At what strain along [100] under uniaxial stress does GeSn (Amm2) attain a volume per atom of 23.035 Å³, to within 0.004 Å³? Calculations with r2SCAN in GPAW 26.7.0 are used to answer this. Within this study, a crystal can be evaluated at -1.5, -1, -0.5 and 0 % only.

Starting at -0.5 %, one obtains 23.062 Å³.

The result up to this point is too high. Given that stretching a crystal usually gives it more volume, the setting -1.5 % is examined next. It gives 23.009 Å³.

The last two results, joined by a straight line, point to about -1.01 %. Calculation at the nearest available setting, -1 %, returns 23.035 Å³.

The result lies within the tolerance, so the search is concluded.